### HfSiO4 (I4_1/amd): density against biaxial strain in the (001) plane

HfSiO4 (I4_1/amd): which biaxial strain in the (001) plane gives a density of 7.188 g/cm³, to within 0.030 g/cm³? Calculations with PET-OMat-S+D3(BJ) in UPET should answer this. Only -3, -1.5, 0, +1.5 and +3 % can be run, and nothing else is available.

The first calculation, at 0 %, comes out at 6.924 g/cm³. -1.5 % next, because the value is too low and stretching a crystal usually lowers its density. Result: 7.066 g/cm³. From a linear estimate the target lies at about -2.8 %. The run at -3 %, as near as is available, gives 7.205 g/cm³. Inside the tolerance, so search finished. Total: three runs.